Among 13 crystals of space group R-3m that contain sulfur, the one sought has a density of 6.95 g/cm³, allowing 0.10 g/cm³. Its density is obtained candidate by candidate with PBE in VASP. The mean atomic mass of each candidate is already known:

| candidate | mean atomic mass (u) |
|---|---|
| NbSn3S8 | 59 |
| ZnGeS2 | 51 |
| ZnHgS2 | 83 |
| Co2SO | 41 |
| AuSbS2 | 96 |
| Sn2SeS3 | 69 |
| SnPb4S5 | 111 |
| CdSn3S4 | 75 |
| PtSn3S8 | 67 |
| Ta3Fe3S8 | 69 |
| KSbS2 | 56 |
| WSn3S8 | 66 |
| MgNi4S8 | 40 |

In earlier results for crystals of space group R-3m that contain sulfur, crystals whose mean atomic mass is higher mostly had a higher density. The search follows this rule within the family.

For KSbS2, the first candidate, the calculation gives 3.51 g/cm³.

Since the result falls short of the target, SnPb4S5 follows, its mean atomic mass being higher at 111 u. The result is 6.89 g/cm³.

Here the crystal that was looked for is found, and no further candidates are needed.